Finding a wanted maximum zone-centre phonon frequency without LO shift among crystals of space group Cmmm that contain tungsten

The task is to find, among 10 crystals of space group Cmmm that contain tungsten, a crystal whose maximum zone-centre phonon frequency without LO shift is 206 cm⁻¹ to within 20 cm⁻¹. I run MACE-MPA-0 calculations in MACE 0.3.16 for one candidate after another.

As a guide, here is the known mean atomic mass of each candidate.

```
candidate  mean atomic mass (u)
WTeO6                     50.93
WSO6                      38.99
YWO4                      56.12
WMoSi4                    65.36
NbW3                     161.11
TaW3Si8                   79.76
TiWSi4                    57.34
VW3Si8                    68.93
NbW3Si8                   72.43
LuWO4                     70.47
```

Earlier results for crystals of space group Cmmm that contain tungsten show that those with a higher mean atomic mass mostly have a lower maximum zone-centre phonon frequency without LO shift. I use this to guide my choice. For VW3Si8, the first crystal I calculate, the result is 400 cm⁻¹. To bring the value down, I go to a crystal with a higher mean atomic mass: TaW3Si8 (79.76 u). It gives 406 cm⁻¹. For TaW3Si8 the result went against the rule of thumb and away from the target. This tells me that more than the mean atomic mass matters, and I go on with the search. Since the value is too high, I choose a crystal with a higher mean atomic mass, namely NbW3 at 161.11 u. Its result is 219 cm⁻¹. This candidate is the one I wanted, found after three runs.